Our question concerns MgZnGe2O6 (R3): which strain along [0001] under uniaxial stress yields a volume per atom of 9.94 Å³ within 0.01 Å³? We proceed by running PBEsol calculations in GPAW 26.7.0. Since calculations could be done at -0.8, 0, +0.8 and +1.6 % only, the question must be answered among these values.

The search opens with a run at 0 %, which gives 9.89 Å³. With the value too low, the relevant fact is that stretching a crystal usually gives it more volume. Accordingly the next run uses +1.6 %, giving 9.99 Å³. Drawing a straight line through the last two results, we expect the target near +0.80 %. We therefore run at +0.8 %, the closest available setting, and obtain 9.94 Å³. This lies within the tolerance, so 9.94 Å³ counts as reached after three runs in total.